The volume per atom of MgZnO2 (P3m1) as a function of strain along [0001] under uniaxial stress

For MgZnO2 (P3m1), the task is to locate the strain along [0001] under uniaxial stress that gives a volume per atom of 12.31 Å³, with a tolerance of 0.01 Å³. The runs are done with MACE-MPA-0 in MACE. It is worth keeping in mind that the runs are limited to a fixed set of settings, namely -0.8, 0, +0.8 and +1.6 %.

A first calculation at 0 % yields 12.27 Å³. Our current result is too low. We know from physics that stretching a crystal usually gives it more volume. This points to +0.8 % as the next setting, and the calculation gives 12.31 Å³. This result is close enough to the target of 12.31 Å³, and the search stops after two runs.